Which of 14 crystals that contain germanium has a transverse speed of sound of 3.8 km/s, within 0.1 km/s? We answer this by calculating one candidate at a time with MACE-MPA-0 in MACE 0.3.16. Previous calculations provide the volume per atom of all candidates, and we summarise them in the table that follows.

```
candidate           volume per atom (Å³)
CoRu3Si2Ge2 (Pm)                    14.0
Hf2Co3Si3Ge (Amm2)                  14.1
LiZnGe (P6_3mc)                     16.7
PdPtSiGe (Pm)                       15.8
GeSnO4 (I-4m2)                      12.6
Zr3GeO8 (C2/m)                      12.4
Zn3Si2GeP6 (C2)                     19.9
CaMgGe4O10 (P1)                     11.4
Pd3PtSi2Ge2 (Pm)                    15.7
Y2Re4SiGeC2 (Amm2)                  16.0
ScRe6Ge6 (P6/mmm)                   16.0
Ba4SiGe3O12 (P1)                    17.5
Ni3PtSi2Ge2 (Pm)                    13.7
Si3GeN4O2 (P1)                      12.7
```

Previous results for crystals that contain germanium suggest a rule we can use here: a larger volume per atom mostly comes with a lower transverse speed of sound. We pick candidates accordingly.

Run 1: Ba4SiGe3O12, which gives 2.3 km/s. We are below the target and go to a smaller volume per atom: the calculation for Ni3PtSi2Ge2, with a volume per atom of 13.7 Å³, yields 2.7 km/s. Since we are below the target, we move to a smaller volume per atom. CaMgGe4O10, at 11.4 Å³, gives 3.9 km/s. This crystal is therefore the one we were looking for, and the search ends after three runs.